Suppose we need a crystal with a change in volume per atom of -0.82 %, within 0.10 %, from a set of 9 yttrium-doped crystals that contain silicon. Calculations with PET-OMat-S in UPET are done for one candidate after another.

The table below lists the distance to the site's neighbours of each candidate, taken from earlier calculations.

```
candidate  crystal structure                                                                defect  mean distance to neighbours (Å)
ThTc2Si2              I4/mmm    Y-doped, +1.6% biaxial strain in the (001) plane, cell of 25 atoms                             3.29
HfSiO4              I4_1/amd                                             Y-doped, cell of 36 atoms                             2.30
HfSiC2                   R3m  Y-doped, +2.25% biaxial strain in the (0001) plane, cell of 28 atoms                             2.31
LuMnCoSi2              I-4m2                                             Y-doped, cell of 25 atoms                             3.08
NbSi3C4                 P3m1                                             Y-doped, cell of 32 atoms                             2.27
BaCaSi4                 P2/m                                             Y-doped, cell of 24 atoms                             3.07
CaSi2                   R-3m                                             Y-doped, cell of 36 atoms                             3.06
Al2SiO5                 Pnma                                             Y-doped, cell of 32 atoms                             2.20
CeCo2Si2              I4/mmm                                             Y-doped, cell of 25 atoms                             3.09
```

Earlier results help here. Among yttrium-doped crystals that contain silicon, those whose distance to the site's neighbours is larger mostly have a change in volume per atom that is smaller, and this guides the choice. A first calculation for Y-doped HfSiO4 yields a change in volume per atom of 2.45 %. The value lies above the target, so the next candidate should have a larger distance to the site's neighbours. We choose Y-doped CaSi2 (3.06 Å) and obtain -0.79 %. This crystal is the one we were looking for, found after two runs.